You want to know which of 14 crystals that contain silicon comes to a minimum direct gap of 6.783 eV, give or take 0.200 eV. I work through them one at a time with LAK in VASP.

Here is the mean nearest-neighbour distance for each candidate, as known from earlier calculations.

```
candidate,mean nearest-neighbour distance (Å)
OsSi (P2_13),2.373
SiSnC2 (R3m),1.960
MgSiO3 (Cm),1.735
SiO2 (Pa-3),1.821
SiGeO4 (I-4),1.644
Si7Ge (Pm),2.367
SnSiO4 (P-42_1m),1.833
SiO2 (P3_121),1.610
GeSiC2 (P-4m2),1.927
RuSi (P2_13),2.392
Rb2PtSi2 (P-3m1),2.709
HfSiC2 (P3m1),1.981
ZrSiO4 (P-42_1m),1.835
Si2GeSn (P-4m2),2.506
```

I let earlier results for crystals that contain silicon guide the choice. In those, the minimum direct gap is mostly smaller where the mean nearest-neighbour distance is larger.

The first candidate is GeSiC2, with a minimum direct gap of 2.600 eV. Too low, so I move to a smaller mean nearest-neighbour distance. SiGeO4 has 1.644 Å and comes out at 5.405 eV. The value is too low. Next is SiO2 (P3_121), with a smaller mean nearest-neighbour distance of 1.610 Å, and it gives 6.826 eV. This lies within the tolerance, so the search ends with this crystal after three runs.